Tuning the lattice parameter a of Zn3Hg2Se2S3 (R3m) by share of S replaced by Te

At which share of S replaced by Te does the lattice parameter a of Zn3Hg2Se2S3 (R3m) come to 7.4080 Å, within 0.0300 Å? Calculations with PET-OMat-S in UPET 0.3.1 answer this. Runs are available only at the following settings: 0, 33.3, 66.7, 83.3 and 100 %.

The first run, at 33.3 %, gives 7.2107 Å. The result falls short of the target. A second run at 83.3 % is needed to see which way to go, and it gives 7.4965 Å. A straight line through the last two runs reaches the target at about 68 %. The nearest available setting is 66.7 %, which gives 7.3967 Å. That is within the tolerance of the target, so the search ends after three runs in total.

Here is the full list of runs, kept in the order in which they were made.

| share replaced (%) | a (Å) |
|---|---|
| 33.3 | 7.2107 |
| 83.3 | 7.4965 |
| 66.7 | 7.3967 |